Among 13 crystals with the rock-salt structure, we are looking for a longitudinal speed of sound of 7.14 km/s, within 0.20 km/s, calculating one candidate after another with r2SCAN in VASP. The table below collects the mean nearest-neighbour distance of each candidate, taken from earlier calculations.

```
candidate,mean nearest-neighbour distance (Å)
MgO,2.0975
PbO,2.6096
PtSe,2.6245
ThN,2.5847
PbSe,3.0893
SrO,2.5847
ScP,2.6618
SnO,2.5291
EuTe,3.2692
CdSe,2.8471
CaO,2.4032
SrTe,3.3559
ScS,2.6089
```

For crystals with the rock-salt structure, past results suggest that a lower longitudinal speed of sound usually comes with a larger mean nearest-neighbour distance. We pick candidates with that in mind.

1. The first candidate is EuTe, and it gives 3.20 km/s.
2. That is too low, so we moved to a crystal with a smaller mean nearest-neighbour distance: PtSe, at 2.6245 Å. It gives 3.96 km/s.
3. To bring the value up to the target, we chose a crystal with a smaller mean nearest-neighbour distance, namely MgO at 2.0975 Å. The result is 9.90 km/s.
4. Going by a linear estimate from the last two results, the target lies at a mean nearest-neighbour distance of about 2.3424 Å. The best match left is CaO at 2.4032 Å, giving 8.23 km/s.
5. A straight line through the last two results puts the target at a mean nearest-neighbour distance of about 2.6027 Å. Of the candidates left, ScS comes closest, with 2.6089 Å, and it gives 7.14 km/s.

That matches the target of 7.14 km/s, so this crystal is our answer and the search is done.